Which of 8 crystals with the rock-salt structure has a bulk modulus of 160.08 GPa, within 4.00 GPa? We calculate the bulk modulus for one candidate at a time, with AFQMC in the unnamed plane-wave code.

The volume per atom of every candidate is already known from earlier calculations. Here they are.

\begin{tabular}{lr}
\hline
candidate & volume per atom (Å³) \\
\hline
MgO & 9.32 \\
BeO & 5.95 \\
PbS & 25.88 \\
PbTe & 33.67 \\
MgTe & 26.00 \\
CdS & 19.88 \\
MgS & 17.44 \\
MgSe & 20.22 \\
\hline
\end{tabular}

For crystals with the rock-salt structure, earlier results point one way. When the volume per atom is larger, the bulk modulus is mostly lower. That helps decide which candidate to try.

We start with PbS. The result is 61.65 GPa. That falls short. Next is MgS, whose volume per atom is smaller at 17.44 Å³. The calculation yields 82.80 GPa. To bring the value up, we need a smaller volume per atom. MgO has 9.32 Å³ and gives 159.72 GPa. This crystal is the one that was sought, and the search stops.